Goal: which of 10 crystals of space group P-6m2 has a minimum direct gap of 2.780 eV, within 0.090 eV? Minimum direct gap calculated one candidate at a time, with G0W0@PBE in VASP 6.6.1. Structures were relaxed beforehand with a different method, rev-vdW-DF2. Mean atomic mass for all candidates, known beforehand:

| candidate | mean atomic mass (u) |
|---|---|
| Ga2SeS | 62.62 |
| SiSnC2 | 42.70 |
| GeSnC2 | 53.84 |
| WMoTe4 | 131.70 |
| Al2SeS | 41.25 |
| GaN | 41.87 |
| AlN | 20.49 |
| BN | 12.41 |
| GaP | 50.35 |
| In2SeS | 85.17 |

Among crystals of space group P-6m2, earlier results link a higher mean atomic mass to a smaller minimum direct gap in most cases. The choice follows this.

Started with In2SeS. Got 1.144 eV. Too low a result points to a lower mean atomic mass, and GaP, at 50.35 u, is calculated next, yielding 1.736 eV. Under target, so lower mean atomic mass next. Candidate AlN, mean atomic mass 20.49 u. Result: 2.832 eV. This crystal is the one we wanted. Search done after three runs.